The search covers 11 crystals that contain chlorine, looking for a Young's modulus of 32.4 GPa give or take 1.0 GPa. Each candidate is calculated in turn, with SevenNet-l3i5 in SevenNet 0.13.0. The table lists the volume per atom for each candidate, taken from earlier calculations.

```
candidate    structure  volume per atom (Å³)
Na6BrCl5          Cmmm                 23.81
Na4ZnTe2Cl2     I4/mmm                 27.70
FeBiCl          Pmn2_1                 21.75
TaBiN2Cl2         Cmmm                 18.84
Cs6IClO2         P-6m2                 41.29
CsKSn2Cl6       P4/mmm                 35.13
CsRbSnCl6        F-43m                 32.93
Ba3SrCl4F4        I4mm                 23.40
Cd4CCl4         I4/mmm                 20.42
Cs2ReCl6         Fm-3m                 33.39
Na4MnTe2Cl2     I4/mmm                 26.68
```

Earlier results suggest a rule for crystals that contain chlorine. Those with a larger volume per atom mostly show a lower Young's modulus, and the next candidate is picked accordingly. First candidate: Na4ZnTe2Cl2. It gives 25.6 GPa. That is too low, so next comes a crystal with a smaller volume per atom: Na4MnTe2Cl2, at 26.68 Å³. It gives 25.0 GPa. Against the rule of thumb, Na4MnTe2Cl2 ends up further from the target. Clearly volume per atom is not the only factor. The search goes on. Since the value is too low, Na6BrCl5 is chosen for its smaller volume per atom of 23.81 Å³. Its result is 33.0 GPa. Na6BrCl5 gives 33.0 GPa, close enough to 32.4 GPa, after three runs in all.